# Tuning of the mean nearest-neighbour distance of MoSeS (P-6m2) by biaxial strain in the (0001) plane

For MoSeS (P-6m2), the biaxial strain in the (0001) plane giving a mean nearest-neighbour distance of 2.4579 Å within 0.0007 Å is located with MACE-MPA-0+D3(BJ) calculations in MACE. Runs are restricted to -2.4, -1.6, -0.8 and 0 %, and no other settings can be used.

A first run is made at -1.6 %, giving 2.4624 Å. It is known that stretching a crystal usually moves its atoms apart. With the current value too high, -2.4 % was therefore chosen next, and 2.4581 Å was obtained. With this, 2.4579 Å is matched within the tolerance after two runs, and the search is closed.